## A search among crystals that contain indium for a given longitudinal speed of sound

Calculations with PET-OMat-S in UPET 0.3.1 are made one candidate at a time to find which of 11 crystals that contain indium has a longitudinal speed of sound of 6.476 km/s, within 0.100 km/s.

Previously calculated values of mean nearest-neighbour distance are as follows.

| candidate | structure | mean nearest-neighbour distance (Å) |
|---|---|---|
| ScAlGa2In2N6 | Cm | 2.0045 |
| GaIn4Sb3P2 | R3m | 2.6517 |
| InPb | R-3m | 3.4530 |
| InB4P5 | Cm | 2.0299 |
| YSc2Ga2InN6 | Cm | 2.1968 |
| Ga3InBBi5 | R3m | 2.7006 |
| GaIn2P3 | Cmc2_1 | 2.4499 |
| AlGa3In4As8 | I-4m2 | 2.5513 |
| ScInNi2 | Heusler | 2.7154 |
| Al3Ga2In3PN7 | Cm | 1.9924 |
| Al2InSbP2 | I-4m2 | 2.4951 |

Among crystals that contain indium, those with a larger mean nearest-neighbour distance have mostly had a lower longitudinal speed of sound in earlier results, and the search uses this as a guide.

First, GaIn2P3 is calculated. Its longitudinal speed of sound is 5.037 km/s. The value lies below the target, so InB4P5, whose mean nearest-neighbour distance is smaller at 2.0299 Å, is calculated next. It gives 8.176 km/s. A linear estimate based on the last two results points to a mean nearest-neighbour distance of about 2.2574 Å, and YSc2Ga2InN6, the nearest remaining candidate at 2.1968 Å, yields 6.475 km/s. This matches the target within the tolerance, so this crystal is the one sought.